Which biaxial strain in the (001) plane gives Al3Co (P4/mmm) a mean nearest-neighbour distance of 2.605 Å, within 0.001 Å? This is found by calculation, with MEAM in LAMMPS 22 Jul 2025. The choice is restricted to 0, +0.8, +1.6 and +2.4 %.

The first run, at 0 %, gives 2.584 Å. The value so far is too low. Since stretching a crystal usually moves its atoms apart, the next setting is +0.8 %, on the side this points to. It gives 2.591 Å. Drawing a straight line through the last two results puts the target near +2.40 %. At +2.4 %, the nearest available, the value is 2.605 Å. This lies close enough to the target of 2.605 Å, and the search stops after three runs.